The goal is a density of 2.97 g/cm³ for K3SiF7 (P4/mbm), with a tolerance of 0.01 g/cm³, and the setting we vary is the biaxial strain in the (001) plane. Each run is a PET-MAD-S 1.6 calculation in UPET 0.3.1. The set of possible runs is limited to -2.25, -1.5, -0.75 and 0 %.

We start at -1.5 % and get 2.94 g/cm³. The value so far is too low. We know that stretching a crystal usually lowers its density, so the next setting should lie on the side that corrects this. That points to -2.25 %, which gives 2.97 g/cm³. This result is within the tolerance, which ends the search.